Finding the strain along [11-20] under uniaxial stress that gives Re4As6S3 (R3m) a target density

Using PBEsol in GPAW 26.7.0, the strain along [11-20] under uniaxial stress was adjusted from run to run to bring the density of Re4As6S3 (R3m) to 8.977 g/cm³, within 0.009 g/cm³. The available settings are limited to -2, -1, 0, +1 and +2 %.

Starting at +2 %, the value obtained is 8.834 g/cm³. The value so far is too low. Since stretching a crystal usually lowers its density, the next run used +1 %, which gave 8.879 g/cm³.

From a linear estimate the target should lie at roughly -1.2 %. The run is made at -1 %, the closest available setting, and returns 8.971 g/cm³. This is within the tolerance of the target, so the search ends here.